### Finding the share of O replaced by S that gives Na2O (antifluorite) a set volume per atom

The task: find the share of O replaced by S that gives Na2O (antifluorite) a volume per atom of 14.500 Å³, within 0.500 Å³. We calculate with PBE in CP2K. Only a fixed set of settings is available: 0, 25, 75 and 100 %.

We start at 25 %. The result is 16.831 Å³. The result lies too high. A single run cannot show the trend. We test 0 % and get 14.497 Å³. This meets the target of 14.500 Å³. The search ends.